Selecting one of the crystals that contain magnesium by its volume per atom

The search covered 12 crystals that contain magnesium, and the aim was a volume per atom of 24.1 Å³, within 0.8 Å³. The volume per atom was obtained for each candidate in turn with PBE+D3(BJ) in SIESTA.

The table below lists the mean atomic mass of the candidates, which was known before the search began.

| candidate | structure | mean atomic mass (u) |
|---|---|---|
| Mg2Zn3SnSe3S3 | P31m | 58.0 |
| Mg2SiH2O5 | Imm2 | 15.9 |
| MgZn2CdTe4 | Cm | 97.2 |
| MgSe | wurtzite | 51.6 |
| Mg3Ag2S4 | P-43m | 46.3 |
| MgCdTeS | P3m1 | 74.1 |
| Mg3P2O8 | P2_1/c | 20.2 |
| MgCdTe2 | P3m1 | 98.0 |
| MgZnCd2O4 | Amm2 | 47.3 |
| Mg4H5F3 | Imm2 | 13.3 |
| MgZn2CdS4 | P3m1 | 49.5 |
| MgSiP2 | Pna2_1 | 28.6 |

Previous results had indicated that, among crystals that contain magnesium, a higher mean atomic mass usually meant a larger volume per atom, and candidates were chosen with this in view.

The first crystal calculated was MgCdTeS. Its volume per atom came out at 28.9 Å³. This was too high, so a crystal with a lower mean atomic mass was taken next: Mg2Zn3SnSe3S3, whose mean atomic mass was 58.0 u. It gave 23.7 Å³. This result met the target of 24.1 Å³ within the tolerance, so the crystal sought had been identified after two runs.